**Target mean nearest-neighbour distance of Al13CdCo2 (Amm2): scan over biaxial strain in the (001) plane**

At which biaxial strain in the (001) plane does the mean nearest-neighbour distance of Al13CdCo2 (Amm2) come to 2.5371 Å, within 0.0005 Å? Runs with WC in SIESTA 5.4.2 were made to find out. Runs were possible only at the following settings: -1, -0.5, 0, +0.5 and +1 %.

The search began at +0.5 %, which gave 2.5455 Å. The next setting, -0.5 %, was chosen on the side indicated by the fact that stretching a crystal usually moves its atoms apart, as the value so far was too high. It gave 2.5383 Å. The right way, but not far enough: a run at -1 %, further along, gave 2.5356 Å. The search ended without a match. The settings -1 % and -0.5 % are neighbours, and their results bracketed 2.5371 Å, yet both fell outside the tolerance. The nearest was -0.5 %, at 2.5383 Å. Linear interpolation between them placed the target at about -0.72 %.